The goal is a formation energy of -1.306 eV/atom, within 0.100 eV/atom. We test 11 crystals that contain aluminium one by one, using PBEsol in VASP.

Earlier calculations give the volume per atom of each candidate:

\begin{tabular}{lrr}
\hline
candidate & structure & volume per atom (Å³) \\
\hline
AlPO4 & Pnma & 9.9 \\
Al4SiSnO10 & Amm2 & 10.2 \\
ScTi4AlN2 & P-6m2 & 13.8 \\
Mg4AlSb & R-3m & 25.0 \\
Al3SbAsP & Cm & 24.0 \\
Al6NiPt2Ru3 & Cmmm & 13.3 \\
AlNiW4 & R-3m & 16.7 \\
Al4GaSb2As3 & I-4m2 & 25.2 \\
Al3Cu & C2/m & 14.8 \\
GaAlP2 & P2/m & 20.6 \\
YAlGa4N6 & Cm & 12.1 \\
\hline
\end{tabular}

This trend holds for crystals that contain aluminium in earlier results: a larger volume per atom mostly means a higher formation energy. It guides the next choice.

First, Al6NiPt2Ru3: the formation energy is -0.840 eV/atom. Since the value is too high, we try Al4SiSnO10. Its volume per atom of 10.2 Å³ is smaller. The result is -2.747 eV/atom. By a straight line through the last two points, the target lies near a volume per atom of 12.5 Å³. We take YAlGa4N6, with 12.1 Å³, and obtain -0.892 eV/atom. The search ended without a match. The results so far and the search rule place the wanted volume per atom between 10.2 Å³ and 12.1 Å³. No untried candidate falls in that range. The closest result was that of YAlGa4N6, at -0.892 eV/atom.